Calculations with PBE, run in SIESTA 5.4.2, are used to find the pressure that gives TiAl2Ag (P4/mmm) a lattice parameter a of 4.067 Å within 0.003 Å. The available settings are limited to 0, 1.5, 3, 4.5 and 6 GPa, and no runs can be made at other values.

The initial run at 0 GPa gives a value of 4.129 Å.

As pressure usually shortens the lattice parameters, and the present result is too high, the setting 1.5 GPa lies on the appropriate side. Its run gives 4.112 Å.

The last two runs, joined by a straight line, point to about 5.5 GPa. At 6 GPa, the nearest setting available, the result is 4.066 Å.

This value meets the tolerance, and no further runs are needed.